Finding the share of Na replaced by Li that gives NaBr (rock salt) the wanted band gap

Here we search for the share of Na replaced by Li that gives NaBr (rock salt) a band gap of 4.608 eV, within 0.050 eV. Each run is a calculation with PBEsol in FLEUR. The available settings are 0, 25, 50, 75 and 100 %, and runs can only be done at these values.

The first run, at 25 %, gives 4.191 eV. The result is too low, but a single run does not show which way to move. A second run at 0 % gives 4.062 eV. The last change went in the wrong direction. On the other side, at 50 %, the result is 4.367 eV. A straight line through the last two runs reaches the target at about 90 %. The nearest setting available is 100 %, and it gives 4.981 eV. Following a straight line through the last two runs, the target should be at about 70 %. So we try 75 %, the nearest available setting, and get 4.617 eV. That is close enough to the target of 4.608 eV, so the search stops here after five runs.